### Thickness of a film with (010) faces required for a target ionisation energy in Al3GaSbAs3 (Cm)

Search over thickness of a film with (010) faces for Al3GaSbAs3 (Cm). Goal: ionisation energy 5.270 eV ± 0.020 eV. Each run uses LDA in VASP 6.6.1. The available settings are limited to 4.1, 6.1, 8.1 and 10.2 Å.

First run, at 6.1 Å: 5.321 eV. Since the value is too high and a single run gives no direction, the next run is at 4.1 Å. Result: 5.566 eV. Wrong direction. The next run, at 10.2 Å, gives 5.258 eV. The target is 5.270 eV, and this result is within tolerance. The search ends after three runs.